# Locating the strain along [001] under uniaxial stress at which Zr6Al16Co7 (Fm-3m) attains a given volume per atom

We sought the strain along [001] under uniaxial stress at which the volume per atom of Zr6Al16Co7 (Fm-3m) reaches 14.855 Å³ to within 0.004 Å³, using PET-MAD-S 1.6 calculations in UPET. Runs are available at -1, -0.5, 0, +0.5 and +1 % and at no other settings.

An initial calculation at 0 % returned 14.815 Å³. The next setting, +1 %, was selected on physical grounds: the value so far was too low, and stretching a crystal usually gives it more volume. This run gave 14.856 Å³. With this value inside the tolerance, the search was concluded. Interpolating the results, a value of exactly 14.855 Å³ would be expected at approximately +0.976 %.